A search over the biaxial strain in the (001) plane for a wanted minimum direct gap of Si7SnC8 (Pm)

At which biaxial strain in the (001) plane does the minimum direct gap of Si7SnC8 (Pm) reach 2.09 eV, within 0.01 eV? This is answered by calculations with GFN1-xTB in tblite 0.8.0. We can perform runs at -1.5, -0.75, 0, +0.75 and +1.5 %, but at no other settings.

At +0.75 %, the starting point, the calculation gives 2.19 eV.

The result exceeds the target. With only one run the direction is unclear, so −0.75 % is tried as a second point and gives 2.09 eV.

This value satisfies the tolerance, so the protocol stops at this point.